# Searching among crystals that contain aluminium for a given formation energy

The task is to find which of 10 crystals that contain aluminium has a formation energy of -0.4388 eV/atom, within 0.0800 eV/atom. The formation energy is calculated for one candidate at a time, with r2SCAN in the unnamed plane-wave code. Each candidate has already had its volume per atom calculated, and these earlier results are summarised below.

```
candidate     structure  volume per atom (Å³)
AlInCdO4            R3m                 12.22
AlGa3Co4          Im-3m                 11.43
AlFeAu2O4          R-3m                 11.71
Al2Cu      antifluorite                 15.72
Al3CoNiCu          Amm2                 12.30
AlAgTe2            P3m1                 27.01
ZnAlGaO4           Imma                  9.87
TaAl2Ru           I-4m2                 15.10
TiAlMoC          P6_3mc                 13.38
TiAlAg2            Cmcm                 16.59
```

For crystals that contain aluminium, earlier results indicate that the volume per atom and the formation energy mostly rise together, with a larger volume per atom going with a higher formation energy. We let this guide the search.

We start with Al2Cu and obtain a formation energy of -0.2142 eV/atom.

The result is too high, so we pick TiAlMoC, which has a smaller volume per atom of 13.38 Å³. Its calculation gives -0.5914 eV/atom.

The linear estimate from the last two results is a volume per atom of roughly 14.33 Å³. Among those left, TaAl2Ru, at 15.10 Å³, is nearest, and its calculation gives -0.3838 eV/atom.

The search is thus finished after three runs, since this crystal is the one we set out to find.